Which of 9 crystals of four elements reaches a minimum direct gap of 2.0 eV within 0.1 eV? I address this with r2SCAN calculations in VASP, one candidate after another.

From earlier calculations, I have the following values of formation energy for the candidates.

| candidate | formation energy (eV/atom) |
|---|---|
| Mg2Zn2Te3Se (Fmm2) | −0.8703 |
| RbPb2AsBr2 (P-6m2) | −1.0122 |
| LiAgGeS3 (P2_1) | −0.6818 |
| MgHfAl2O6 (P-3m1) | −3.2535 |
| Si2GeSnO8 (Imm2) | −2.2918 |
| Sc2AlGa2N5 (C2/m) | −1.2002 |
| AlGa2PN2 (I-4m2) | −0.7262 |
| TiGe2S2O4 (P1) | −1.6701 |
| Zn2Sn2As3P (C2) | −0.2650 |

Earlier results for crystals of four elements show that those with a higher formation energy mostly have a smaller minimum direct gap. I use this trend to guide the choice of the next candidate.

I start with AlGa2PN2, whose minimum direct gap comes out as 0.7 eV. The result falls short of the target. I therefore choose TiGe2S2O4, whose formation energy is lower at −1.6701 eV/atom, and obtain 2.7 eV. Drawing a straight line through the two most recent results, I place the target at a formation energy of about −1.3397 eV/atom. Among those left, Sc2AlGa2N5 (−1.2002 eV/atom) lies nearest and gives 2.0 eV. The value agrees with 2.0 eV within the tolerance, so this crystal is the answer to the search.